### Adjustment of share of Pd replaced by Ag to reach a set lattice parameter a for Co5Pd2 (R-3m)

The aim was to find the share of Pd replaced by Ag at which the lattice parameter a of Co5Pd2 (R-3m) reached 4.586 Å, within 0.004 Å. This was determined by calculations with EAM in LAMMPS. The runs were restricted to the following settings: 0, 25, 50, 75 and 100 %.

A first calculation at 0 % yielded 4.526 Å. The first run, at an extreme setting, had fallen short of the target. With only one direction open, 25 % came next. Its result was 4.548 Å. A straight line through the last two runs reached the target at about 68 %. The nearest available setting, 75 %, gave 4.586 Å. With this value inside the tolerance, the search was complete after three runs.